### Dependence of the volume per atom of NaRhO2 (R-3m) on biaxial strain in the (0001) plane

The aim is to find the biaxial strain in the (0001) plane at which the volume per atom of NaRhO2 (R-3m) reaches 10.84 Å³, within 0.02 Å³. This is determined by calculations with PBEsol in VASP. Runs can be carried out at 0, +1, +2 and +3 % and at no other settings.

Starting at 0 % gave 10.71 Å³.

As the result is too low and stretching a crystal usually gives it more volume, the search was moved accordingly. With +1 %, 10.83 Å³ was obtained.

The target of 10.84 Å³ is thereby met within the tolerance, and the search was stopped.